Which of 14 crystals that contain silicon has a minimum direct gap of 1.72 eV, within 0.10 eV? I calculate the minimum direct gap with PBE in GPAW 26.7.0, one candidate at a time. The calculations start from structures previously relaxed with r2SCAN.

The mean atomic mass of each candidate is already known and is listed below.

| candidate | mean atomic mass (u) |
|---|---|
| Mg3Si2Ge2SnN8 (P1) | 32 |
| HfTi2SiO8 (Pm) | 36 |
| Si3Ge3N8 (Cc) | 30 |
| MgCdSiGeO6 (R3) | 33 |
| HfSi2SnO8 (Imm2) | 40 |
| SiGe (P-6m2) | 50 |
| Li2HgSiTe4 (I-42m) | 94 |
| SiSn3C4 (P-43m) | 54 |
| ZnInSiN3 (Cc) | 42 |
| Si3Ge (P-4m2) | 39 |
| TiSiN2O (P2_1) | 24 |
| CsRbSiI5Br (Imm2) | 107 |
| Si2Ge (Imm2) | 43 |
| Si3GeSn2 (Imm2) | 66 |

Earlier results for crystals that contain silicon show that those with a higher mean atomic mass mostly have a smaller minimum direct gap. I used this to choose among the candidates. The first candidate is Li2HgSiTe4, with a minimum direct gap of 0.90 eV. Too low, so next comes Si3GeSn2 with a lower mean atomic mass of 66 u, giving 0.53 eV. The result for Si3GeSn2 moved away from the target, against the rule of thumb, so the mean atomic mass is not all that counts. I continue the search. Since the value is below the target, I choose Si3Ge, whose mean atomic mass is lower at 39 u. Its result is 0.72 eV. The result is too low. I move to a lower mean atomic mass and try Si3Ge3N8 (30 u), which gives 3.59 eV. A linear estimate gives a mean atomic mass of about 36 u. The nearest remaining candidate is HfTi2SiO8 with 36 u, and its result is 1.78 eV. So this crystal is the one I was looking for, found after five runs.